At which shear strain between [0001] and [11-20] does the minimum direct gap of Li2TaSbO6 (R3) reach 4.61 eV, within 0.01 eV? This section answers the question with mBJ calculations in VASP. The crystal structures were relaxed beforehand with PBEsol, a different method from the one used for these calculations. The set of allowed settings is limited to 0, +1.5, +3 and +4.5 %.

A first calculation at 0 % yields 4.70 eV. The first run used a setting at one end of the range, and its value came out too high. Only settings on one side remain, so the next run uses +3 %. It gives 4.61 eV. With this result close enough to 4.61 eV, the search ends after two runs.